## Selecting among crystals of three elements by maximum zone-centre phonon frequency without LO shift

Which of 11 crystals of three elements has a maximum zone-centre phonon frequency without LO shift of 280.35 cm⁻¹, within 30.00 cm⁻¹? To answer this, the candidates are calculated one at a time with PBEsol in VASP.

The following table collects known values. It lists the bulk modulus of each candidate, as found in earlier calculations.

```
candidate  structure  bulk modulus (GPa)
TiTa3C4       P4/mmm               325.6
Hf4CN           Cmmm               200.6
Ce2ZrS6        P-3m1                90.5
Ga4InN5          I-4               175.3
TiAl2Ru3       P-3m1               226.3
Cu2SiO3       Cmc2_1                66.4
BaAgAs         P-6m2                52.9
B4PN3             Pm               287.6
Zn3TeSe2       I-4m2                59.4
ZrPN3           Amm2               170.0
SrRh2Ge2      I4/mmm                98.3
```

For crystals of three elements, a higher bulk modulus mostly goes with a higher maximum zone-centre phonon frequency without LO shift. The search uses this as a guide.

The search starts with TiTa3C4. It gives 696.33 cm⁻¹.

The result is too high. The next candidate is TiAl2Ru3, with a lower bulk modulus of 226.3 GPa. It gives 351.67 cm⁻¹.

By a linear estimate, the target needs a bulk modulus of about 205.8 GPa. Among the remaining crystals, Hf4CN is closest (200.6 GPa). It gives 639.97 cm⁻¹.

Against the rule of thumb, Hf4CN moved the result away from the target. So the bulk modulus is only a rough guide. The search goes on. Since the result was too high, the next candidate was chosen with a lower bulk modulus. This was SrRh2Ge2 (98.3 GPa), which gave 264.38 cm⁻¹.

That matches the target. No further crystal needs to be checked.